We search 11 crystals of four elements for one with an effective electron mass of 0.879 mₑ within 0.020 mₑ, calculating the effective electron mass with r2SCAN in the unnamed code for one candidate at a time. We collect the band gap of the candidates, taken from earlier calculations, in the following table.

```
candidate	structure	band gap (eV)
LiCuIBr	P3m1	2.2
HfPbBi2O6	Pmm2	1.3
La2MgSiO6	R-3	4.5
LiAl2AgS4	I-4	3.3
BaSc2ZrO6	R32	3.6
Si2GeSnO8	P1	3.9
B7Sb2As2P3	R3m	0.4
ScAlGa6N8	C2/m	1.2
ScInSi2O7	C2	4.3
Sc2GeSnO7	Cm	4.3
Cs2Ba2Br3Cl3	Pmm2	4.8
```

Earlier results for crystals of four elements show that those with a larger band gap mostly have a larger effective electron mass, and this trend guides the choice among the candidates.

A first calculation for LiCuIBr gives 0.248 mₑ. Since the result is too low, the next candidate has a larger band gap. For La2MgSiO6 (4.5 eV), we obtain 0.888 mₑ. This crystal therefore matches the target of 0.879 mₑ, and the search stops after two runs.